Runs with PBE+D3(BJ) in VASP 6.6.1 were carried out on WMoS4 (Pmma) to find the number of layers that gives an electron affinity of 4.25 eV, within 0.01 eV. Only the settings 1, 2, 3 and 4 layers are available for the runs.

A first run was made at 1 layer, giving 3.98 eV. The first run was made at an end of the available range, and the value obtained was too low. Only settings on one side therefore remain, and 2 layers is used next. A value of 4.14 eV is obtained. The next run was made further along, at 4 layers, because the last step had not gone far enough. It gave 4.25 eV. The result lies within the tolerance of the target, and no further runs are made. In total, three runs were required.